We're looking among 17 crystals that contain silicon for one with a mean nearest-neighbour distance of 2.5452 Å, to within 0.0300 Å. We work through them one by one, using revPBE in GPAW. What we do know up front is the mean atomic mass of every candidate:

| candidate | structure | mean atomic mass (u) |
|---|---|---|
| TiSiO4 | Cmmm | 23.3 |
| HfPdRuSi2 | I-4m2 | 88.4 |
| CoSi | rock salt | 43.5 |
| Si11Ge | P-4m2 | 31.8 |
| MoSi2 | I4/mmm | 50.7 |
| SiC | P6_3mc | 20.0 |
| Pt2Si | I4/mmm | 139.4 |
| Ni3Si | Cu3Au type | 51.0 |
| TiNiSi | half-Heusler | 44.9 |
| Sc2ZnSi | P4/mmm | 45.8 |
| Ti6AlSiC4 | P-6m2 | 32.5 |
| Si5Ge3 | P-43m | 44.8 |
| NiPtSi | half-Heusler | 94.0 |
| Si3GeC2 | I-4m2 | 30.2 |
| HfTiSi4 | Amm2 | 56.4 |
| W2SiGe | P-6m2 | 117.1 |
| Si6SnPb | R3m | 61.8 |

Earlier results for crystals that contain silicon show that those with a higher mean atomic mass mostly have a larger mean nearest-neighbour distance. We can use that to guide the choice.

First up is Si11Ge: 2.3870 Å. Since the result is below the target, we pick Ni3Si with its higher mean atomic mass of 51.0 u. That gives 2.4935 Å. A straight line through the last two results puts the target at a mean atomic mass of about 60.3 u. The closest remaining candidate is Si6SnPb, at 61.8 u, and it gives 2.4806 Å. So Si6SnPb took us further from the target, even though mean atomic mass said otherwise. Mean atomic mass is only a rough guide, and the search continues. Since the result is below the target, we pick HfPdRuSi2 with its higher mean atomic mass of 88.4 u. That gives 2.4888 Å. This is too low. A crystal with a higher mean atomic mass is next. This is NiPtSi, with a mean atomic mass of 94.0 u. It gives 2.4441 Å. So NiPtSi took us further from the target, even though mean atomic mass said otherwise. Mean atomic mass is only a rough guide, and the search continues. Since the result is below the target, we pick W2SiGe with its higher mean atomic mass of 117.1 u. That gives 2.5463 Å. That matches the target of 2.5452 Å within the tolerance, so this crystal is the one we wanted.